**The thickness of a film with (11-20) faces needed for a chosen minimum direct gap in Mg2Zn2SeS3 (P3m1)**

Target: a minimum direct gap of 2.439 eV for Mg2Zn2SeS3 (P3m1), with a tolerance of 0.030 eV. We vary the thickness of a film with (11-20) faces and calculate each case with PBEsol in the unnamed plane-wave code. The available runs are at 3.9, 5.9, 7.9 and 9.9 Å only.

Run one, at 7.9 Å: 2.588 eV. This is above the target, and one run is not enough to know which way to move. At 9.9 Å the result is 2.435 eV. That is inside the tolerance. No further runs are needed.